We search 12 crystals that contain carbon for a mean nearest-neighbour distance of 1.5549 Å, allowing a deviation of 0.0200 Å. The calculations, one candidate at a time, use SevenNet-l3i5 in SevenNet 0.13.0. To guide the choice, the table below lists the mean atomic mass of each candidate, which is already known.

```
candidate         mean atomic mass (u)
TaNb2C3 (Immm)                      67
TiSiC2 (P3m1)                       25
Hf3TiC4 (R-3m)                      79
TiTa3C4 (Cmmm)                      80
Ca3TiP2C (P-6m2)                    35
Cr2C (P-3m1)                        39
NbAlWC (P-6m2)                      79
Si16Ge3C (P1)                       34
LiC6 (P6/mmm)                       11
VSiC2 (P6_3mc)                      26
Ti2Ta3NbC6 (Pm)                     67
Nb2C (CdI2 type)                    66
```

We can guide the search with a trend seen in earlier results for crystals that contain carbon: where the mean atomic mass is higher, the mean nearest-neighbour distance is mostly larger as well.

Our first choice is VSiC2. Its mean nearest-neighbour distance is 1.8936 Å.

Because the value is above the target, we look for a lower mean atomic mass and take LiC6 (11 u). Its result is 1.5688 Å.

That makes this crystal the one sought, and no further candidates need to be checked.